This section searches 16 crystals of space group I-4m2 for one with a Debye temperature of 520.22 K within 10.00 K. Each candidate's Debye temperature is calculated in turn with PBEsol, using GPAW 26.7.0. The table below lists the known mean atomic mass of each candidate.

```
candidate	mean atomic mass (u)
ZrGeO4	38
Al2InSbAs2	73
In3As2N	85
TiSnO4	38
GaIn2Sb3	111
MgCd2Te2S	89
Y2AsPO8	34
LuCoCuP2	72
AlIn2P3	58
Zn3TeS2	65
Ga3SbAs2	80
B3SbAs2	51
Zn3TeSe2	80
Al3SbAs2	59
In3SbAs2	103
AlGa2As3	65
```

Among crystals of space group I-4m2, a higher mean atomic mass has mostly gone with a lower Debye temperature in earlier results. This trend is used to choose which candidate to try. Starting with Ga3SbAs2 gives a Debye temperature of 291.25 K. With the value below the target, a candidate with a lower mean atomic mass is needed, and ZrGeO4 (38 u) gives 482.18 K. The value falls short of the target, so the next candidate should have a lower mean atomic mass. Y2AsPO8, at 34 u, gives 515.71 K. This crystal is therefore the one being looked for.